The task is to pick from 11 crystals of space group P-3m1 one whose effective electron mass is 0.369 mₑ, to within 0.010 mₑ. I run PBE+D3(BJ) calculations in CP2K 2026.2 for one candidate after another. From earlier calculations, the candidates have the following minimum direct gaps.

| candidate | minimum direct gap (eV) |
|---|---|
| RbAgCl2 | 2.521 |
| Ca2Sb2Te5 | 0.415 |
| BaNa2S2 | 2.906 |
| RbAgI2 | 2.230 |
| CaMg2Bi2 | 0.596 |
| BaAg2S2 | 0.845 |
| RbAgBr2 | 2.170 |
| Cs5RbBr6 | 4.428 |
| Ca2NF | 1.667 |
| Ga2TeSe | 0.458 |
| AlGaCu2O4 | 2.018 |

I choose using a trend from earlier results for crystals of space group P-3m1: where the minimum direct gap is larger, the effective electron mass is mostly larger as well. For BaAg2S2, my first candidate, I obtain 0.154 mₑ. The value is too low, so the next candidate is RbAgCl2, with a larger minimum direct gap of 2.521 eV. It yields 0.363 mₑ. With this I have found the crystal for the target of 0.369 mₑ after two runs.